# Biaxial strain in the (0001) plane needed for a chosen mean nearest-neighbour distance in Hf6CoBi2 (P-62m)

Question: at which biaxial strain in the (0001) plane does the mean nearest-neighbour distance of Hf6CoBi2 (P-62m) reach 2.77 Å, within 0.01 Å? We answer this with PET-OMAD-S calculations in UPET 0.3.1. The list of possible settings is fixed: -3, -1.5, 0, +1.5 and +3 %. Runs at other settings are not possible.

The search begins at 0 %, with a result of 2.80 Å.

The last result is too high. The relevant physics is that stretching a crystal usually moves its atoms apart. −1.5 % lies on the side this suggests. Its result is 2.79 Å.

The last two runs suggest, by a straight line, a setting of about −4.5 %. The closest we can use is −3 %. It gives 2.77 Å.

This matches 2.77 Å within the tolerance. No further runs are needed.